## Finding a crystal with a given transverse speed of sound among crystals of space group I-4

The search covers 9 crystals of space group I-4. Sought: a transverse speed of sound of 4.05 km/s within 0.07 km/s, calculated with PET-OMAD-S in UPET 0.3.1, one candidate per run. Volume per atom of each candidate, from earlier calculations:

```
candidate   volume per atom (Å³)
ZnGaInSe4                   24.8
Zr2SiGeO8                   10.1
AlPO4                       15.8
AlPS4                       22.0
SrW2PbO8                    14.6
ZnGaInTe4                   31.0
In2CdTe4                    34.4
LiIn2AgTe4                  32.7
GeSnSe4                     28.1
```

Earlier results for crystals of space group I-4 show that a larger volume per atom mostly goes with a lower transverse speed of sound. This guides the choice of the next candidate.

The first candidate, GeSnSe4, gives 1.35 km/s.

A smaller volume per atom should raise the result. Candidate SrW2PbO8 (14.6 Å³) gives 1.88 km/s.

Being below the target, this result points to a crystal with a smaller volume per atom. Zr2SiGeO8, whose volume per atom is 10.1 Å³, gives 4.04 km/s.

The target was 4.05 km/s, and this crystal meets it. Search stopped after three runs.